Which biaxial strain in the (100) plane gives KTiSeO (Pmm2) a Fermi velocity of 2.00 ×10⁵ m/s, to within 0.01 ×10⁵ m/s? We find out by calculating with PBEsol in Quantum ESPRESSO. Here the calculations cover -1.5, -0.75, 0, +0.75 and +1.5 % and no other settings.

Running first at +1.5 %, we get 2.02 ×10⁵ m/s. Starting at an end of the range, we get a value that is too high. That leaves one direction to search in. 0 % comes next and gives 1.96 ×10⁵ m/s. A straight line through our last two results says about +1.00 %. We pick +0.75 %, the setting nearest to it, and get 1.99 ×10⁵ m/s. Close enough: the result sits within the tolerance, so the search ends here.